A search was made for the biaxial strain in the (0001) plane at which the Poisson's ratio of SrGaSiH (P3m1) equals 0.1645 to within 0.0020, using PBEsol as implemented in Quantum ESPRESSO 7.5. Only the settings 0, +1.2, +2.4 and +3.6 % can be examined, as the runs are restricted to these values.

The value obtained at +3.6 %, the starting point, is 0.1430.

With the first run placed at one end of the range of settings and its result too low, the remaining candidates all lay on one side, and the following run, at +1.2 %, gave 0.1651.

This lies within the tolerance, and the search ended there.

Exactly 0.1645 would correspond, by interpolation between the runs, to roughly +1.27 %.